Ni3PtSi4 (Pmc2_1): setting the transverse strain by strain along [100] under uniaxial stress

The question is which strain along [100] under uniaxial stress brings the transverse strain of Ni3PtSi4 (Pmc2_1) to -0.81 %, within 0.09 %. Calculations with SevenNet-l3i5 in SevenNet 0.13.0 answer it. The available settings are -2, -1, +1 and +2 %. No others can be run.

The first run, at -1 %, gives 0.43 %.

The value so far is too high. It is known that a crystal that is stretched in one direction usually shrinks across it. This points to +1 %. The run there gave -0.42 %.

Fitting a straight line to the last two points puts the target at about +1.9 %. The run at +2 %, the nearest option, gives -0.84 %.

This meets the target of -0.81 % within the tolerance. The search stops after three runs.

All runs appear below in the order in which they were made.

| strain (%) | transverse strain (%) |
|---|---|
| -1 | 0.43 |
| 1 | -0.42 |
| 2 | -0.84 |